This entry records a search among 11 crystals that contain carbon for a density of 10.8 g/cm³, within 0.3 g/cm³. I run PET-MAD-S 1.6 in UPET 0.3.1 for one candidate at a time. Below are the candidates with their known mean atomic mass.

| candidate | mean atomic mass (u) |
|---|---|
| TiWMoC2 (R3m) | 70 |
| Ta2NbC3 (Immm) | 82 |
| Ca2Sc2As2C (P-6m2) | 47 |
| Ti3V3Al2C4 (P-3m1) | 33 |
| TiSiC2 (R3m) | 25 |
| HfNbCN (P4/mmm) | 74 |
| Zr8CN7 (C2/m) | 52 |
| NaCSN (R3m) | 20 |
| Hf2Fe4SnC (P4/mmm) | 89 |
| Ca2AuC (Cmcm) | 72 |
| ZrHfC2 (Fd-3m) | 73 |

For crystals that contain carbon, earlier results suggest that the density is mostly higher when the mean atomic mass is higher. I pick the next candidate with this in mind.

1. The first run, on ZrHfC2, gives 9.5 g/cm³.
2. The value falls short, so the next candidate is Ta2NbC3, with the higher mean atomic mass of 82 u. I get 12.2 g/cm³.
3. Going by a straight line through the last two results, the target lies near a mean atomic mass of 77 u. The closest remaining candidate is HfNbCN, at 74 u, which gives 10.8 g/cm³.

That matches the target of 10.8 g/cm³, so the search ends here after three runs.